# Target lattice parameter c of PbTiO3 (P4mm) and the pressure that yields it

Using UPET with PET-MAD-S 1.6, we locate the pressure at which PbTiO3 (P4mm) reaches a lattice parameter c of 4.043 Å to within 0.020 Å. The available settings are limited to 0, 4, 8 and 12 GPa.

The search begins at 0 GPa, which gives 4.379 Å.
The current value is too high. Since pressure usually shortens the lattice parameters, the next run uses 4 GPa and gives 4.053 Å.
The result meets the target of 4.043 Å within the tolerance, so the search stops after two runs.